**Searching over the biaxial strain in the (001) plane for a target density in AuSn2Pb2 (Ccc2)**

This section shows how the biaxial strain in the (001) plane needed for a density of 10.180 g/cm³ in AuSn2Pb2 (Ccc2) can be found by calculation. We accept a deviation of 0.010 g/cm³ and use r2SCAN in VASP 6.6.1. It should be kept in mind that runs are possible at -1, 0, +1 and +2 % and at no other settings.

The first run, at −1 %, gives 10.336 g/cm³. Our result is too high, and we use what is known to decide the next step. As stretching a crystal usually lowers its density, the appropriate setting is 0 %. With it we obtain 10.257 g/cm³. A linear estimate from the last two runs places the target near +1.0 %. The closest setting we can use is +1 %, and there the result is 10.205 g/cm³. The change went the right way but fell short. A further step, to +2 %, yields 10.139 g/cm³. This search finds no suitable setting. The target of 10.180 g/cm³ lies between the results of the neighbouring settings +1 % and +2 %, and both are outside the tolerance. The result of +1 %, 10.205 g/cm³, is the closer one. If we draw a straight line between the two results, it reaches the target at about +1.4 %.